## Locating a wanted ionisation energy among films that contain sodium

The question addressed here is which of 11 films that contain sodium has an ionisation energy of 5.8 eV, within 0.2 eV. The ionisation energy is calculated with HSE06@PBE in GPAW 26.7.0 for one candidate at a time. The calculations start from crystal structures that had already been relaxed with r2SCAN. For each of the candidates, the band gap is known from previous calculations, as summarised in the table that follows.

| candidate | crystal structure | film | band gap (eV) |
|---|---|---|---|
| NaBF4(100) | Cmcm | 6.8 Å | 10.1 |
| NaHO(010) | P2_1/m | 8.4 Å | 4.3 |
| NaCl(001) | rock salt | 5.6 Å | 6.4 |
| BaNa2S2(11-20) | P-3m1 | 9.1 Å | 3.4 |
| NaLiSiH6(110) | F-43m | 10.0 Å | 2.9 |
| Na2HfZnO4(010) | C2/m | 7.8 Å | 3.2 |
| Na2Se(110) | antifluorite | 19.3 Å | 2.8 |
| NaBiS2(11-20) | R-3m | 8.1 Å | 2.5 |
| Na4SeS(101) | P4/mmm | 15.3 Å | 3.1 |
| NaMgF3(001) | Pnma | 10.7 Å | 8.2 |
| Na2PtH6(110) | Fm-3m | 10.2 Å | 4.7 |

Earlier results for films that contain sodium show that those with a larger band gap mostly have a higher ionisation energy, and this trend guides the choice of candidates. For the first candidate, NaBF4(100), the result is 11.2 eV. Since this is too high, a crystal with a smaller band gap is taken next: BaNa2S2(11-20), with a band gap of 3.4 eV, which gives 5.1 eV. A linear estimate from the two latest results gives a band gap of about 4.2 eV for the target, and NaHO(010), which at 4.3 eV comes nearest among the remaining crystals, gives 5.7 eV. This is accordingly the crystal that the search set out to find.